**Selecting among films with (10-10) faces that contain carbon by their work function**

This page records a search among 11 films with (10-10) faces that contain carbon for a work function of 4.38 eV (tolerance 0.05 eV). Each candidate was calculated individually with PBE as implemented in GPAW. Earlier calculations provide the mean nearest-neighbour distance for every candidate, as given in the following table.

```
candidate,crystal structure,film,mean nearest-neighbour distance (Å)
Ti3CN2(10-10),P-3m1,10.5 Å,2.024
WSiC2(10-10),P6_3mc,13.4 Å,1.909
Cs3NbAl2C3(10-10),P-62m,5.4 Å,2.388
TaVC2(10-10),R-3m,5.3 Å,1.975
V2AlC(10-10),P6_3/mmc,7.6 Å,2.163
SiC(10-10),NiAs type,5.0 Å,1.983
Ti2Nb4C3(10-10),–,"8 Å, Ti at the surface",2.134
Ta2VC3(10-10),P-3m1,5.4 Å,2.006
NbC(10-10),P6_3/mmc,9.6 Å,2.111
TiMoC2(10-10),R-3m,5.3 Å,1.990
FeBC(10-10),P6_3mc,7.1 Å,1.744
```

For films with (10-10) faces that contain carbon, earlier results indicate that the work function is mostly smaller where the mean nearest-neighbour distance is larger. The choice of candidates follows this tendency. The first candidate is Ta2VC3(10-10), whose work function comes out as 4.20 eV. The next candidate is TaVC2(10-10), selected for its smaller mean nearest-neighbour distance of 1.975 Å, since the previous value was too low. Its result is 4.28 eV. As the result falls short of the target, the search moves to a smaller mean nearest-neighbour distance. The next candidate, WSiC2(10-10) (1.909 Å), yields 4.38 eV. Since the value is within the tolerance, this crystal is identified as the one sought, and no further candidates need to be examined.